Target: a lattice parameter c of 6.6377 Å for SiS2 (P3_221), within 0.0090 Å. Parameter: pressure. Method: PBEsol in the unnamed code. Settings other than 0, 1.5, 3 and 4.5 GPa cannot be run.

The first run, at 4.5 GPa, gives 6.6141 Å. Pressure usually shortens the lattice parameters, and the value so far is too low. The next run accordingly uses 1.5 GPa and yields 6.7066 Å. The target is bracketed by 1.5 GPa and 4.5 GPa. A run at 3 GPa, which lies between the two, gives 6.6577 Å. No setting satisfies the tolerance. The neighbouring settings 3 GPa and 4.5 GPa bracket the target of 6.6377 Å, and of these 3 GPa comes closest, with 6.6577 Å. Interpolating linearly between them places 6.6377 Å at about 3.7 GPa.

The runs described above are listed below in the order in which they were performed.

<table>
<tr><th>pressure (GPa)</th><th>c (Å)</th></tr>
<tr><td>4.5</td><td>6.6141</td></tr>
<tr><td>1.5</td><td>6.7066</td></tr>
<tr><td>3</td><td>6.6577</td></tr>
</table>